The biaxial strain in the (001) plane required for a target density in MnFeNiPt (Pmmm)

The aim was to find the biaxial strain in the (001) plane for which the density of MnFeNiPt (Pmmm) equals 12.451 g/cm³ within 0.020 g/cm³. All runs used PBEsol in VASP 6.6.1. Calculations are available only at the following settings: -2.4, -1.6, -0.8 and 0 %.

An initial calculation at 0 % yields 12.348 g/cm³. It is known that stretching a crystal usually lowers its density. As the value so far was too low, the search moved to -1.6 %, where the result was 12.556 g/cm³. A straight line through the last two runs reaches the target at about -0.79 %. The nearest available setting, -0.8 %, gives 12.450 g/cm³. With the target of 12.451 g/cm³ reproduced within the tolerance, the search is complete.